This memo describes a search for the biaxial strain in the (110) plane at which NbAs (I4_1md) has an in-plane stress of 5.39 GPa, with a tolerance of 0.70 GPa. The calculations use LDA in the unnamed code. Only the following settings can be evaluated: -2, -1, +1 and +2 %.

At +2 %, the initial run gives 7.57 GPa. At this stage the result is too high. It is known that more stretching needs more tensile stress. The search therefore moves to +1 %, where the value is 3.94 GPa. No setting is found. The target of 5.39 GPa falls between the results of +1 % and +2 %, which are adjacent settings, and neither is within the tolerance. The result for +1 %, 3.94 GPa, is the closer of the two. Linear interpolation gives about +1.4 % as the setting that would meet the target.